Which of 10 crystals of space group I-4m2 has a basal-plane lattice thermal conductivity at 300 K of 38.44 W/(m K), within 1.00 W/(m K)? The basal-plane lattice thermal conductivity at 300 K is calculated with PBEsol in VASP, one candidate at a time.

Earlier calculations give the following Debye temperature for the candidates.

| candidate | elastic Debye temperature (K) |
|---|---|
| Mg2Zn3SeS4 | 306.9 |
| Mg2Zn2CdTe5 | 189.6 |
| Zn3SeS2 | 321.5 |
| MgZn2Te2Se | 216.0 |
| AlIn2P3 | 342.7 |
| AlIn2Sb3 | 217.8 |
| AlIn2As3 | 271.6 |
| Al2InAsP2 | 378.1 |
| AlIn2N3 | 467.6 |
| Ga5In3Sb8 | 219.1 |

Guide for crystals of space group I-4m2, from earlier results: a higher Debye temperature mostly comes with a higher basal-plane lattice thermal conductivity at 300 K.

First: AlIn2N3, with a basal-plane lattice thermal conductivity at 300 K of 81.45 W/(m K). Too high. Next comes Mg2Zn3SeS4, with a lower Debye temperature of 306.9 K, giving 13.62 W/(m K). Joining the last two results by a straight line points to a Debye temperature of about 365.7 K. Among the rest, Al2InAsP2, at 378.1 K, is closest. Its result is 29.69 W/(m K). No match found. The expected Debye temperature runs from 378.1 K to 467.6 K, based on the results so far and the search rule. No untried candidate lies in this interval. The nearest result was that of Al2InAsP2, at 29.69 W/(m K).